Which of 14 films with (001) faces has an electron affinity of 3.471 eV, within 0.200 eV? To find out, we calculate the electron affinity with r2SCAN in the unnamed code, one candidate at a time. We begin with what earlier calculations tell us: the band gap of every candidate, shown in the table below.

\begin{tabular}{lrrr}
\hline
candidate & crystal structure & film & band gap (eV) \\
\hline
HfO2(001) & rutile & 9.7 Å & 4.54 \\
Ag2SeO4(001) & Fddd & 6.3 Å & 1.57 \\
HfTiO4(001) & P2/c & 10.2 Å & 3.22 \\
GaCl2(001) & Pnna & 14.2 Å & 4.34 \\
SrCoGe2O6(001) & C2/c & 10.5 Å & 1.72 \\
CdO(001) & rock salt & 4.7 Å & 0.44 \\
ScAl2InO6(001) & P2\_1/c & 10.3 Å & 2.40 \\
Na2Be2O3(001) & P2\_1/c & 9.8 Å & 3.69 \\
ZnMoO4(001) & P2/c & 9.7 Å & 3.11 \\
Li2O(001) & Pnma & 8.7 Å & 3.03 \\
AgIO4(001) & I4\_1/a & 5.8 Å & 1.03 \\
Al2Ga2GeO8(001) & C2/m & 22.9 Å & 2.19 \\
Si3Ge2(001) & C2/m & 10.7 Å, H-capped & 1.48 \\
PbSeO3(001) & P2\_1/m & 19.2 Å & 3.74 \\
\hline
\end{tabular}

Our choice was guided by earlier results for films with (001) faces, which show that those with a larger band gap mostly have a smaller electron affinity.

First we calculate CdO(001), which gives 4.571 eV. We need to bring the value down, so the next crystal should have a larger band gap. We pick Si3Ge2(001) (1.48 eV) and get 3.528 eV. With this result the crystal meets the requirement, and the search stops.